For WSi2 (I4/mmm), the share of Si replaced by Ge is varied until the volume per atom lies within 0.08 Å³ of 14.14 Å³. The volume per atom at each setting is calculated with PET-OMAD-S in UPET. Runs are available only at 0, 25, 50, 75 and 100 %.

We begin at 100 % and obtain 14.90 Å³. The first result, obtained at the outermost setting, exceeds the target. All remaining settings therefore lie in one direction, and the next run, with 50 %, gives 14.14 Å³. This meets the target of 14.14 Å³ within the allowed deviation. No further runs are needed.